## Locating a crystal with a given formation energy among crystals that contain lanthanum

A formation energy of -1.015 eV/atom is wanted, within 0.100 eV/atom. The candidates are 13 crystals that contain lanthanum. Each is calculated in turn, with PBE in the unnamed plane-wave code.

The mean atomic mass is already known for each candidate. It is listed below.

| candidate | structure | mean atomic mass (u) |
|---|---|---|
| LaDyRu6BC3 | P-6m2 | 79.6 |
| La2ScFeO6 | P-6m2 | 47.5 |
| LiLaTi2O6 | P4/mmm | 33.8 |
| La2TaPO8 | Cm | 51.5 |
| NaLaTi4Pb2O12 | P-42m | 48.0 |
| LaScTe | P4/nmm | 103.8 |
| LaHf2CuO6 | P4/mmm | 65.5 |
| LaAl2BiO6 | R32 | 49.8 |
| NaLaTi2O6 | P4/mmm | 35.4 |
| KLaTi2O6 | P4/mmm | 37.0 |
| La7Rh3 | P6_3mc | 128.1 |
| KLaZrSnO6 | I4/mmm | 48.4 |
| LaMgBiSb | P4/nmm | 123.5 |

Among crystals that contain lanthanum, a higher mean atomic mass has mostly been found together with a higher formation energy. The choice of candidates is guided by this.

The search begins with KLaZrSnO6. It gives -2.646 eV/atom.

Too low a value is found. Next comes LaScTe, whose mean atomic mass is higher, at 103.8 u. The result is -0.956 eV/atom.

The target of -1.015 eV/atom is met by this crystal. The search stops here.